The aim is to find, among 11 crystals of space group P1, one with a formation energy of -0.49 eV/atom to within 0.05 eV/atom. I compute the formation energy for one candidate at a time using PBEsol in VASP. I start from the mean nearest-neighbour distance values of the candidates, known from earlier calculations and collected in the following table.

| candidate | mean nearest-neighbour distance (Å) |
|---|---|
| TaNbSb2 | 2.77 |
| Ti2SiGeN4O2 | 1.75 |
| MgZn2CdO4 | 1.98 |
| Li3AlGa2S3O3 | 2.01 |
| Y2ScAl5N8 | 2.04 |
| MgZn3Cl8 | 2.27 |
| Ag4SiGeS6 | 2.26 |
| AlGaIn2N4 | 1.96 |
| Si3SnSe4S4 | 2.21 |
| Pd4TeSe3S4 | 2.31 |
| ScInSiSnO7 | 1.83 |

I guide the selection by a trend seen in earlier results for crystals of space group P1: a larger mean nearest-neighbour distance mostly comes with a higher formation energy.

The first candidate is Pd4TeSe3S4, for which I obtain -0.29 eV/atom. The result exceeds the target. I therefore choose Ag4SiGeS6, whose mean nearest-neighbour distance is smaller at 2.26 Å, and obtain -0.30 eV/atom. Too high. A crystal with a smaller mean nearest-neighbour distance comes next, namely Si3SnSe4S4 at 2.21 Å, which gives -0.47 eV/atom. This crystal is the one sought, as its value is close enough to -0.49 eV/atom to meet the tolerance.